The question is at which biaxial strain in the (100) plane the density of Y2Si2O7 (C2/m) reaches 3.888 g/cm³, within 0.007 g/cm³. Calculations with SevenNet-l3i5 in SevenNet answer it. Runs are possible only at the following settings: -3, -2, -1 and 0 %.

The first setting is -2 %. It yields 3.983 g/cm³. The last result was too high. It follows from physics that stretching a crystal usually lowers its density. The search accordingly proceeds to -1 %. The run gives 3.936 g/cm³.

The last two results define a straight line. It meets the target near 0.0 %. The next run is at 0 %, the nearest available setting, and gives 3.890 g/cm³. This lies within the tolerance. The search ends after three runs.

Below, the runs are listed in the order in which they were carried out.

```json
[
  {"strain (%)": -2, "density (g/cm³)": 3.983},
  {"strain (%)": -1, "density (g/cm³)": 3.936},
  {"strain (%)": 0, "density (g/cm³)": 3.890}
]
```